### Screening crystals that contain barium for a wanted minimum direct gap

Here the search is over 8 crystals that contain barium for a minimum direct gap of 1.00 eV, allowing 0.06 eV. The calculations are done one at a time with PBEsol in GPAW 26.7.0. For each candidate we already have the mean nearest-neighbour distance from earlier calculations:

```
candidate    structure  mean nearest-neighbour distance (Å)
BaCa2Ti3O9        Cmmm                                 2.09
Ba3V4Pb3S16       C2/m                                 2.32
Ba3Ge2        P4_32_12                                 3.06
BaMoS4          I4_1/a                                 2.35
BaSr2Zr3O9       P-3m1                                 2.23
BaTiO3              Pm                                 2.08
BaO2            I4/mmm                                 1.87
BaCaMg4P4         P2/m                                 2.68
```

For crystals that contain barium, earlier results show that those with a larger mean nearest-neighbour distance mostly have a smaller minimum direct gap. That helps decide which candidate to try next.

For the first calculation I took BaO2. The result is 2.04 eV. The value is above the target. A crystal with a larger mean nearest-neighbour distance is needed, so I took BaSr2Zr3O9 (mean nearest-neighbour distance of 2.23 Å), and it gives 3.47 eV. Against the trend, BaSr2Zr3O9 ends up further from the target. That means the mean nearest-neighbour distance does not account for everything. Since the result is too high, I moved to a crystal with a larger mean nearest-neighbour distance, namely Ba3Ge2 (3.06 Å), which gives 0.41 eV. Too low, so the next choice is BaMoS4, whose mean nearest-neighbour distance is smaller at 2.35 Å. The result is 1.00 eV. With this result the crystal counts as a match for 1.00 eV, and no further candidates need to be checked.